## Which of the crystals that contain barium has the wanted density

Which of 8 crystals that contain barium has a density of 4.2 g/cm³, within 0.1 g/cm³? The density is calculated for one candidate at a time. The calculations use PBE+D3(BJ) in CP2K. For each candidate, the mean atomic mass is known in advance. It is shown below.

| candidate | structure | mean atomic mass (u) |
|---|---|---|
| Ba2SO | P4/mmm | 80.7 |
| BaSrO20 | P422 | 24.8 |
| BaInBO3F2 | P-62c | 43.6 |
| Ba2SrPbO | P4/mmm | 117.1 |
| Ba3BiN | Pm-3m | 127.0 |
| Ba2BrN | R-3m | 92.1 |
| BaCdO2 | P4/mmm | 70.4 |
| Ba3Sn2 | P4_32_12 | 129.9 |

Earlier results for crystals that contain barium show a trend. Those with a higher mean atomic mass mostly have a higher density. This guides the choice. Start with Ba3Sn2. The calculation gives 5.4 g/cm³. Too high. The next candidate needs a lower mean atomic mass. That is Ba2BrN, at 92.1 u. Its result is 5.3 g/cm³. The value is too high. The next crystal, BaInBO3F2, has a lower mean atomic mass: 43.6 u. It gives 5.2 g/cm³. That is too high. So the next crystal should have a lower mean atomic mass. The choice is BaSrO20, with a mean atomic mass of 24.8 u. It gives 3.0 g/cm³. The search ends here without a match. The results so far and the guiding rule place the wanted mean atomic mass between 24.8 u and 43.6 u. No untried candidate falls in that range. The closest result came from BaInBO3F2, with 5.2 g/cm³.